The question was which of 16 films with (110) faces that contain carbon has a surface energy of 0.888 J/m², within 0.070 J/m². The surface energy had to be calculated with PBE in VASP for one candidate at a time. The table below lists the mean nearest-neighbour distance of each candidate, as known from earlier calculations.

```
candidate	crystal structure	film	mean nearest-neighbour distance (Å)
TiNb2CN2(110)	I4mm	6.6 Å	2.11
Hf3TiCN3(110)	P4mm	6.8 Å	2.16
Zr2HfCN2(110)	I4mm	9.2 Å	2.20
TiTaC2(110)	P4/mmm	6.6 Å	2.15
NbVC2(110)	P4/mmm	6.5 Å	2.10
TaC(110)	rock salt	14.3 Å	2.19
SrCO3(110)	Pnma	11.2 Å	1.53
MgCO3(110)	Pnma	4.7 Å	1.42
SiSnC2(110)	I-42d	10.1 Å	1.94
HfTiCN(110)	P4/mmm	9.0 Å	2.15
HfTi2CN2(110)	I4/mmm	6.6 Å	2.10
HfNbC2(110)	P4/mmm	4.6 Å	2.20
NbC(110)	zinc blende	13.7 Å	2.06
HfTaNbC3(110)	I4mm	9.1 Å	2.17
V2CN(110)	P4/mmm	10.3 Å	2.01
Pd2BC2(110)	I4/mmm	8.2 Å	1.71
```

For films with (110) faces that contain carbon, earlier results indicate that the surface energy is mostly higher where the mean nearest-neighbour distance is larger. The choice of candidates followed this.

I began with HfTi2CN2(110), whose surface energy came out as 1.208 J/m². As the value was too high, I moved to V2CN(110), whose mean nearest-neighbour distance of 2.01 Å is smaller. It gave 1.037 J/m². The last two results, taken on a straight line, point to a mean nearest-neighbour distance of about 1.93 Å. With 1.94 Å, SiSnC2(110) comes nearest of the remaining candidates, and its result was 2.272 J/m². Against the rule of thumb, SiSnC2(110) took the value away from the target, which shows that the mean nearest-neighbour distance is not all that counts. The search continued from there. As the value was too high, I moved to MgCO3(110), whose mean nearest-neighbour distance of 1.42 Å is smaller. It gave 0.493 J/m². A straight line through the last two results puts the target at a mean nearest-neighbour distance of about 1.54 Å. Of the candidates left, SrCO3(110) comes nearest, at 1.53 Å, and it gave 0.523 J/m². Since this falls short of the target, I turned to a crystal with a larger mean nearest-neighbour distance, namely Pd2BC2(110) (1.71 Å), and obtained 0.848 J/m². This is the crystal sought. The search took six runs in total.